To locate the biaxial strain in the (0001) plane at which HfTa4C5 (R-3m) attains a volume per atom of 11.10 Å³ within 0.01 Å³, we performed PET-OMAD-S calculations in UPET 0.3.1 at several settings. The setup permits computations at -1, -0.5, 0, +0.5 and +1 %, and no further settings are included in the series.

The search opens with a run at 0 %, which gives 11.16 Å³. As the current result is too high and stretching a crystal usually gives it more volume, the search continues on the side this indicates, with -0.5 %. That run gives 11.10 Å³. That is close enough to the target, so the search stops at this point, having taken two runs.